**Ba2TiSnO6 (P4/mmm): choosing the biaxial strain in the (100) plane to reach a target density**

For Ba2TiSnO6 (P4/mmm), we search for the biaxial strain in the (100) plane that brings the density to 6.69 g/cm³ within 0.01 g/cm³. Each run is a rigid-ion Morse calculation in LAMMPS. Only the settings -0.8, 0, +0.8 and +1.6 % can be computed, and the search is restricted to these values.

The search begins at 0 %, with a result of 6.64 g/cm³.

The result so far is too low, and stretching a crystal usually lowers its density. On that basis the search continues with −0.8 %, which returns 6.69 g/cm³.

With this result inside the tolerance, the search is complete. It took two runs in total.